Goal: pick, from 11 crystals of space group Fm-3m, a crystal with a formation energy of −2.90 eV/atom within 0.10 eV/atom. The formation energy comes from LAK runs in VASP 6.6.1, one candidate at a time.

We have the mean atomic mass for all candidates in advance, as listed here.

```
candidate	mean atomic mass (u)
Sr2TiPbO6	52.63
Ca2ZrSnO6	38.61
Sr2ZrFeO6	41.83
Ba2ZrTiO6	50.97
CrMo3	84.96
AlCu3	54.41
Sr2YFeO6	41.60
WMo3	117.92
Ba2TiPbO6	62.57
Ba2TaGaO6	62.13
Ca2TiPbO6	43.12
```

For crystals of space group Fm-3m, earlier results link a higher mean atomic mass to a higher formation energy in most cases, and the search follows this trend. We start with Sr2YFeO6, which gives −2.75 eV/atom. Above target. Next comes Ca2ZrSnO6, with a lower mean atomic mass (38.61 u), and the result is −2.96 eV/atom. This crystal fits the target of −2.90 eV/atom, and the search stops here.